**The pressure that gives Cr3GaO (Pm-3m) a chosen maximum zone-centre phonon frequency without LO shift**

The task is to find a pressure for Cr3GaO (Pm-3m). At that pressure, the maximum zone-centre phonon frequency without LO shift should be 576.4 cm⁻¹, within 5.0 cm⁻¹. Calculations with PBEsol in VASP answer this. The settings at which a calculation may be performed are restricted to 0, 5, 10 and 15 GPa.

At 0 GPa, the first run yields 509.0 cm⁻¹. An end setting was tried first, and the value was too low. The remaining settings all lie on one side of it. Next comes 10 GPa, which gives 565.0 cm⁻¹.

The direction was right. The step was too short. So 15 GPa is next, and it gives 590.2 cm⁻¹. No setting meets the target of 576.4 cm⁻¹. The target lies between the results for 10 GPa and 15 GPa. These two settings are neighbours. Neither result is within the tolerance. The closest is 10 GPa, at 565.0 cm⁻¹. A straight line between the two results reaches 576.4 cm⁻¹ at about 12.3 GPa.